## Ti4AlCoN2 (P-6m2): mean nearest-neighbour distance as controlled by strain along [0001] under uniaxial stress

The aim is to find the strain along [0001] under uniaxial stress at which Ti4AlCoN2 (P-6m2) has a mean nearest-neighbour distance of 2.2280 Å (tolerance 0.0020 Å). Calculations were run with WC in SIESTA 5.4.2. The available settings are limited to -3, -1.5, 0, +1.5 and +3 %.

Starting at −1.5 %, the value obtained is 2.2133 Å. It is known that stretching a crystal usually moves its atoms apart. As the value at this point was too low, +1.5 % was chosen next and returned 2.2287 Å.

The result falls within the tolerance, which completes the search. By interpolation, the value of exactly 2.2280 Å corresponds to roughly +1.36 %.